At what biaxial strain in the (010) plane does MnBiS3 (C2/m) reach a band gap of 0.459 eV, within 0.006 eV? Calculations with r2SCAN+rVV10 in VASP 6.6.1 can answer that, as follows. For the structures themselves, a relaxation with rev-vdW-DF2 was done first, and these calculations start from it. The set of settings is fixed at 0, +0.75, +1.5 and +2.25 %, and runs outside that set are not possible.

At 0 % the result is 0.408 eV. The first run used a setting at one end of the range, and its value came out too low. That leaves only the settings on one side, so the next run uses +1.5 %. It gives 0.493 eV. Fitting a straight line to the last two runs gives roughly +0.90 %. Taking the nearest available setting, +0.75 %, the result is 0.460 eV. That falls within the tolerance around the target, which ends the search.